Target: a uniaxial stress of -1.003 GPa (tolerance 0.100 GPa) for GaIn2Sb2P (I-4m2), to be reached by adjusting the strain along [001] under uniaxial stress. Method PBEsol, code unnamed. The available settings are -2, -1, +1 and +2 %, and runs at any other setting are not possible.

At -1 %, the result is -0.492 GPa.

Because more stretching needs more tensile stress, a value that is too high calls for a move toward -2 %. That run gives -0.963 GPa. That meets the target of -1.003 GPa. Search complete.